**Screening crystals of two elements by bulk modulus**

Which of 8 crystals of two elements has a bulk modulus of 125 GPa, within 3 GPa? To find out, I calculated the bulk modulus of the candidates one at a time with PET-OMAD-S in UPET 0.3.1. From earlier calculations, the volume per atom of every candidate is already known. The values are as follows.

```
candidate,structure,volume per atom (Å³)
LiCl,rock salt,16.23
PbTe,rock salt,33.39
Cu3As,Cu3Au type,12.62
BaSi2,P6/mmm,24.41
V2In,I4/mmm,15.56
Al2Cu,antifluorite,15.66
Si2Sn,P-3m1,24.06
Al5Mo,P6_322,15.13
```

For crystals of two elements, earlier results indicate that the bulk modulus is mostly lower where the volume per atom is larger. The choice of candidates followed this.

The search began with LiCl, which gave 34 GPa. The result being too low, the next candidate was Al5Mo, which has a smaller volume per atom (15.13 Å³). It gave 127 GPa. The search can stop here, as this crystal matches the target value, 125 GPa.